For ZrH2 (I4/mmm), we search for the share of Zr replaced by Ti that gives a volume per atom of 8.18 Å³ within 0.10 Å³, calculating each setting with PBEsol in VASP 6.6.1. Keep in mind that calculations are available only at 0, 25, 50, 75 and 100 %, so the answer has to be one of these settings.

A first run at 50 % gives 7.97 Å³. Since the result lies below the target and a single run shows no trend, we add a run at 75 %. It gives 7.47 Å³. The direction was wrong. On the other side, at 25 %, we find 8.46 Å³. We have run out of settings. The results for 25 % and 50 %, two neighbours in the list, bracket the target of 8.18 Å³, but each misses it by more than the tolerance allows. The nearer one is 50 % with 7.97 Å³. Linear interpolation between the two suggests a value of about 39 % would hit the target.

The table below lists all runs described above, in the order in which they were made.

| share replaced (%) | volume per atom (Å³) |
|---|---|
| 50 | 7.97 |
| 75 | 7.47 |
| 25 | 8.46 |